Search over strain along [1-100] under uniaxial stress for SiC (R3m): the volume per atom should come to 10.268 Å³ within 0.010 Å³. Calculations: Tersoff, LAMMPS. Only the settings 0, +1.2, +2.4 and +3.6 % are open for runs.

Run 1 at 0 % yields 10.085 Å³. The last result is too low, and stretching a crystal usually gives it more volume. The next run therefore uses +2.4 % and gives 10.270 Å³. This meets the target within the tolerance, and no further runs are needed.